Exercise: adjusting the pressure to set the lattice parameter a of FePd2Pt (Heusler)

For FePd2Pt (Heusler), which pressure gives a lattice parameter a of 5.9878 Å, to within 0.0040 Å? Calculations with EAM, run in LAMMPS, will tell us. The set of available settings is limited to 0, 2, 4, 6 and 8 GPa.

We start at 0 GPa, which gives 6.0286 Å. At this stage the value is too high. We know that pressure usually shortens the lattice parameters, so we move to 4 GPa and obtain 5.9877 Å. As this falls within the tolerance, we stop the search, having made two runs in total. For exactly 5.9878 Å, interpolation between the runs gives about 3.99 GPa.